Search over strain along [010] under uniaxial stress for a target density of WMo2Se2S4 (Cm)

The aim is a density of 6.670 g/cm³ for WMo2Se2S4 (Cm), within 0.005 g/cm³, and the strain along [010] under uniaxial stress needed for it is determined by calculation (PET-OMat-S+D3(BJ), UPET). Only the settings -1.5, -0.75, 0, +0.75 and +1.5 % are available for the runs.

A first run was made at 0 %, giving 6.686 g/cm³. With the value so far being too high, the search is moved towards +1.5 %, because stretching a crystal usually lowers its density. This run gives 6.637 g/cm³. According to a straight line through the last two points, the target lies at about +0.49 %. A run at the nearest setting, +0.75 %, yielded 6.661 g/cm³. Between the neighbouring settings 0 % and +0.75 %, the results pass the target of 6.670 g/cm³, yet neither is within the tolerance. It is estimated by linear interpolation that the target is reached at about +0.48 %. The closest value obtained is 6.661 g/cm³, with +0.75 %.